Finding a crystal with a wanted shear modulus among crystals that contain oxygen

We searched 10 crystals that contain oxygen for a shear modulus of 91 GPa within 3 GPa, calculating one candidate at a time with PBE in the unnamed plane-wave code. Below are the formation energies of the candidates, as found in earlier calculations.

| candidate | structure | formation energy (eV/atom) |
|---|---|---|
| Ba2MnO3 | C2/c | −2.188 |
| NbSbO4 | Pnna | −2.112 |
| YVO3 | cubic perovskite | −2.648 |
| HfCd2O4 | Pbam | −2.021 |
| ScNbO4 | Cmmm | −3.024 |
| KBa3Ru2O9 | P6_3/mmc | −1.829 |
| La2Al3BiO9 | P-3m1 | −2.841 |
| HfSi2SnO8 | I-4m2 | −2.588 |
| AgNbO3 | Fd-3m | −1.799 |
| Zr4TeS3O4 | R3 | −2.348 |

For crystals that contain oxygen, earlier results mostly pair a higher formation energy with a lower shear modulus, and this guides the search. The search begins with Ba2MnO3, at 31 GPa. Below the target, hence ScNbO4 next, whose formation energy of −3.024 eV/atom is lower. Result: 90 GPa. That is within tolerance. This crystal is the one looked for, and the search ends.